### Finding a wanted formation energy among crystals that contain cadmium

Which of 11 crystals that contain cadmium reaches a formation energy of -0.5978 eV/atom, within 0.0500 eV/atom? LDA calculations in SIESTA 5.4.2 test one candidate at a time. Below, the mean atomic mass of each candidate, known in advance.

```
candidate           mean atomic mass (u)
CdSnAsP (R3m)                      84.25
CdSnAs2 (R-3m)                     95.24
CdAu (CsCl type)                  154.69
Cd5Se4S (R3m)                      91.00
ZnCd3Se2S2 (Cm)                    78.08
CdCu2GeTe4 (I-42m)                102.82
MgCd3Cu2O6 (P31m)                  48.72
MgCdSn2O4 (Pm)                     54.77
ZnCd3Te2S2 (Cmm2)                  90.24
Mg4CdSe2S3 (R3m)                   46.38
Na2Cd2TeC (Pmm2)                   68.40
```

Since a higher mean atomic mass has mostly meant a higher formation energy for crystals that contain cadmium in earlier results, the next candidate is picked by its mean atomic mass.

1. First candidate: CdAu, with a formation energy of -0.2072 eV/atom.
2. This is too high. The next candidate should have a lower mean atomic mass. CdCu2GeTe4, at 102.82 u, gives -0.0109 eV/atom.
3. Moving away from the target, CdCu2GeTe4 shows that mean atomic mass is not the only factor. The search goes on. To come down, the next choice is ZnCd3Se2S2, whose mean atomic mass of 78.08 u is lower. It gives -0.6180 eV/atom.

This crystal is the one the search was looking for.